**Finding the biaxial strain in the (001) plane that gives HfGa2Ag (P4/mmm) the right strain normal to the plane**

The aim here is to find the biaxial strain in the (001) plane at which the strain normal to the plane of HfGa2Ag (P4/mmm) reaches 2.79 %, within 0.30 %. Calculations with r2SCAN in VASP 6.6.1 provide the answer. Because runs can only be performed at -3, -1.5, +1.5 and +3 %, the question comes down to choosing among these settings.

The search begins at +3 %, where the result is −2.99 %. So far the result is too low. Physics offers a guide here: a crystal that is stretched in a plane usually gets thinner across it. Following that hint, the next run uses −1.5 % and yields 1.36 %. A linear estimate from the last two runs points to roughly −3.0 %, so the next run uses the nearest available setting, −3 %, and yields 2.88 %. The result sits close enough to the target to count as a hit, and the search finishes after three runs.